Search among crystals with the fluorite structure for a target maximum zone-centre phonon frequency without LO shift

Which of 9 crystals with the fluorite structure has a maximum zone-centre phonon frequency without LO shift of 265.21 cm⁻¹, within 10.00 cm⁻¹? I calculated the maximum zone-centre phonon frequency without LO shift with MACE-MPA-0 in MACE, one candidate at a time.

The following table shows, for every candidate, the bulk modulus known from earlier calculations.

| candidate | bulk modulus (GPa) |
|---|---|
| AuO2 | 214.5 |
| ZrS2 | 102.1 |
| NbH2 | 231.0 |
| CoCu2 | 88.1 |
| NiCu2 | 98.0 |
| NiSi2 | 163.7 |
| HfO2 | 247.9 |
| TiO2 | 234.3 |
| ZrO2 | 231.1 |

I relied on a trend seen in earlier results for crystals with the fluorite structure: where the bulk modulus is higher, the maximum zone-centre phonon frequency without LO shift is mostly higher as well.

For the first candidate, CoCu2, the maximum zone-centre phonon frequency without LO shift is 226.76 cm⁻¹. That is too low, so I turned next to a crystal with a higher bulk modulus: NiCu2, whose bulk modulus is 98.0 GPa. It gives 236.74 cm⁻¹. Too low, so I looked for a higher bulk modulus and took ZrS2 (102.1 GPa). The result is 226.11 cm⁻¹. Against the rule of thumb, ZrS2 took the result further from the target. The bulk modulus alone does not decide the outcome, and the search goes on. Since the result is too low, the next candidate has a higher bulk modulus. I chose NiSi2 (163.7 GPa), which gives 268.89 cm⁻¹. I therefore take this crystal as the answer to the search, after four runs in total.